# Search over biaxial strain in the (001) plane for a given density of Ti5NbO12 (C2/m)

The aim of this series of runs is to find the biaxial strain in the (001) plane at which the density of Ti5NbO12 (C2/m) reaches 4.569 g/cm³, within 0.007 g/cm³. Each run is a PBEsol calculation in Quantum ESPRESSO. The settings available for runs are -2.4, -1.6, -0.8 and 0 %, and each run uses exactly one of them.

Starting at -2.4 %, the value obtained is 4.712 g/cm³. The value so far was too high, and since stretching a crystal usually lowers its density, the search moved to -1.6 %, which gave 4.663 g/cm³. According to a linear estimate based on the last two runs, the target is reached at about -0.07 %. The nearest available setting is 0 %, where the result is 4.568 g/cm³. The result falls within the tolerance around the target 4.569 g/cm³, which ended the search after three runs.